Adjusting the biaxial strain in the (0001) plane to bring GaInO3 (P6_3/mmc) to a target minimum direct gap

At what biaxial strain in the (0001) plane does the minimum direct gap of GaInO3 (P6_3/mmc) reach 1.829 eV, within 0.020 eV? To be settled by PBE calculations in GPAW. Structures were relaxed beforehand with PBEsol. We are restricted to -2, -1, 0, +1 and +2 %. Any other setting cannot be run.

Began at +1 % and got 1.743 eV.

Too low so far, and one run does not show which way to move. Second run at 0 %: 1.820 eV.

This is close enough to 1.829 eV, so the search ends here, after two runs.